# On the pressure required for a given mean nearest-neighbour distance of Al (fcc)

For Al (fcc), the pressure is sought at which the mean nearest-neighbour distance comes to 2.7591 Å, within 0.0040 Å. Each run is a calculation with r2SCAN in GPAW 26.7.0. The set of settings at which calculations were possible is limited to 0, 3, 6 and 9 GPa.

At 0 GPa, the initial run yields 2.8247 Å. The value obtained so far is too high. Since pressure usually brings the atoms closer together, the next run uses 6 GPa, which gives 2.7719 Å. The change was in the right direction but insufficient. Continuing in the same direction, a calculation at 9 GPa gives 2.7496 Å. Between the adjacent settings 6 GPa and 9 GPa the result passes the target of 2.7591 Å, but neither lies within the tolerance. The nearest result is that of 9 GPa, namely 2.7496 Å. By linear interpolation, the target would be reached at about 7.7 GPa.